Search for the share of N replaced by C at which ZrN (rock salt) reaches a target mean nearest-neighbour distance

At which share of N replaced by C does the mean nearest-neighbour distance of ZrN (rock salt) reach 2.300 Å, within 0.002 Å? Calculations with PBEsol in VASP answer this. Calculations can be run at 0, 25, 50, 75 and 100 % only.

A first run at 25 % yields 2.292 Å.

This is too low, and one run does not show which way to go. A second run at 50 % gives 2.304 Å.

The search ends without a match. The results for 25 % and 50 %, which are neighbours, bracket 2.300 Å, yet both fall outside the tolerance. The closest is 50 % at 2.304 Å, and linear interpolation puts the target near 42 %.